This search determines the number of layers that brings the band gap of GaSe (P6_3/mmc) to 2.032 eV, within 0.040 eV. Calculations use PBE+D3(BJ) and are performed in Quantum ESPRESSO. Runs are available only at the following settings: 1, 2, 3 and 4 layers.

First run: setting 4 layers, result 1.134 eV. Run 1 was made at an extreme setting, and its result was too low. The search therefore continues on one side only, with 2 layers. Result: 1.504 eV.

The change was in the right direction but too small. Continuing to 1 layer gives 2.034 eV. The result agrees with the target of 2.032 eV within the tolerance. The search is complete after three runs.

The following table lists the runs above in the order in which they were made.

| layers | band gap (eV) |
|---|---|
| 4 | 1.134 |
| 2 | 1.504 |
| 1 | 2.034 |